The task here is to find the biaxial strain in the (001) plane that brings the band gap of Lu4NbAlO10 (Cc) to 3.623 eV, with a tolerance of 0.002 eV. The answer comes from calculations with PBE using VASP 6.6.1. Calculations are available only at the following settings: 0, +1.5, +3 and +4.5 %.

Our starting point is 0 %, which gives 3.597 eV. Since the first run already sat at one end of the range of settings and its value was too low, the remaining candidates all lie on one side of it. Of these, +3 % comes next, and it gives 3.627 eV.

One of the runs at 0 % and +3 % is above the target and the other below, so +1.5 %, between them, comes next. It gives 3.622 eV. This lies close enough to the target, and we stop here.

For reference, the runs described above are collected in the following table, in the order they were carried out.

| strain (%) | band gap (eV) |
|---|---|
| 0 | 3.597 |
| 3 | 3.627 |
| 1.5 | 3.622 |